Fermi velocity of SnGeSiC (Pmm2) as a function of pressure

We search for the pressure that brings the Fermi velocity of SnGeSiC (Pmm2) to 9.224 ×10⁵ m/s within 0.040 ×10⁵ m/s, using SCAN in VASP 6.6.1. We relax all structures with r2SCAN before these calculations. The setup permits calculations at 0, 4, 8, 12 and 16 GPa and at no other settings.

A first calculation at 12 GPa returns 9.326 ×10⁵ m/s. Too high. Since one point does not fix the direction, a second run at 4 GPa follows and yields 9.000 ×10⁵ m/s.

From the last two runs, a linear estimate gives about 9.5 GPa. The closest setting is 8 GPa, and it gives 9.197 ×10⁵ m/s. This lies within the tolerance around the target of 9.224 ×10⁵ m/s, so the search stops after three runs.